Target: a bulk modulus of 23.31 GPa for NaF (rock salt), within 1.00 GPa, reached by adjusting the share of F replaced by Br. Each run is a vdW-DF-cx calculation in SIESTA 5.4.2. Runs can be performed at the following settings only: 0, 25, 50, 75 and 100 %.

A first run at 0 % gives 41.17 GPa. The result from the first run, made at one end of the settings, is too high. The search is thus confined to one side, and 50 % follows. The value obtained is 27.42 GPa.

The last two runs, joined by a straight line, point to about 65 %. At 75 %, the nearest available, 23.37 GPa is obtained. This is close enough to the target. The search was completed in three runs.